## Selecting from crystals of space group R3c by band gap

Using VASP with rSCAN, we screen 10 crystals of space group R3c one by one for a band gap of 2.05 eV within 0.20 eV. Before these calculations, each structure was relaxed with PBE. Known values of mean atomic mass for all candidates are given below.

| candidate | mean atomic mass (u) |
|---|---|
| NaNbO3 | 32.78 |
| ScInO3 | 41.55 |
| AlInO3 | 37.96 |
| LiNbO3 | 29.57 |
| LiTaO3 | 47.18 |
| GaInO3 | 46.51 |
| Zr3PC | 63.33 |
| ScAlO3 | 23.99 |
| Zr3CN | 59.94 |
| NaTaO3 | 50.39 |

The choice is guided by earlier results for crystals of space group R3c: those with a higher mean atomic mass mostly have a smaller band gap. The first candidate, Zr3CN, gives 0.00 eV. Since the value lies below the target, we turn to GaInO3, whose mean atomic mass is lower at 46.51 u. It gives 2.08 eV. This is the crystal sought, found after two runs.